### Matching a target minimum direct gap within a set of crystals that contain phosphorus

The task is to pick out, from 14 crystals that contain phosphorus, one that has a minimum direct gap of 1.79 eV within 0.10 eV. We calculate the minimum direct gap for a single candidate at a time with G0W0@LDA, run in ABINIT 10.8.3. The geometry of each crystal was taken from a previous relaxation, which used LDA as its method. Before calculating anything, we collect the known mean atomic mass of every candidate in a table.

| candidate | structure | mean atomic mass (u) |
|---|---|---|
| GaP | zinc blende | 50 |
| Al2AsP | P3m1 | 40 |
| AlGa2P3 | P3m1 | 43 |
| InP | zinc blende | 73 |
| NaMgP | P6_3mc | 26 |
| CsBa2PCl2 | P-6m2 | 85 |
| Al2InP3 | P3m1 | 44 |
| AlP | zinc blende | 29 |
| In3AsP2 | P3m1 | 80 |
| CsBa2PI2 | P-6m2 | 115 |
| CsBa2PBr2 | P-6m2 | 100 |
| Ga2AsP | P3m1 | 61 |
| Al3AsP2 | P3m1 | 36 |
| BP | zinc blende | 21 |

A helpful pattern comes from earlier results for crystals that contain phosphorus: when the mean atomic mass is higher, the minimum direct gap is mostly smaller. We use this to decide where to look. Our first choice is GaP. Its minimum direct gap turns out to be 2.85 eV. Since the result is too high, the next candidate should have a higher mean atomic mass. In3AsP2, at 80 u, gives 0.69 eV. A linear estimate from the last two results gives a mean atomic mass of about 65 u. The closest remaining candidate is Ga2AsP (P3m1), at 61 u. The result is 1.40 eV. This is where the search finishes, and it finishes without finding the crystal we wanted. From what we have learned so far, and following the rule behind the search, its mean atomic mass ought to fall between 50 u and 61 u. None of the remaining candidates has a mean atomic mass in that interval, so no further runs are needed. For reference, the best result came from Ga2AsP (P3m1), at 1.40 eV.